## Finding the strain along [0001] under uniaxial stress at which AlBSbP (P3m1) reaches a target minimum direct gap

At what strain along [0001] under uniaxial stress is the minimum direct gap of AlBSbP (P3m1) 1.031 eV, to within 0.009 eV? We find out with PBEsol+SOC calculations in VASP. Runs are possible only at 0, +0.8, +1.6 and +2.4 %.

Starting at +2.4 %, the calculation returns 1.103 eV. The first run sits at an end of the available range, and its value is too high. This leaves settings on one side only. The next run uses +0.8 % and gives 1.055 eV. The linear estimate from the last two runs is about 0.00 %. We run at 0 %, the closest available setting, and get 1.008 eV. The target, 1.031 eV, falls between two neighbouring settings, 0 % and +0.8 %. Neither result lies within the tolerance, so no setting fits. 0 % comes nearest with 1.008 eV. By linear interpolation, the target corresponds to about +0.39 %.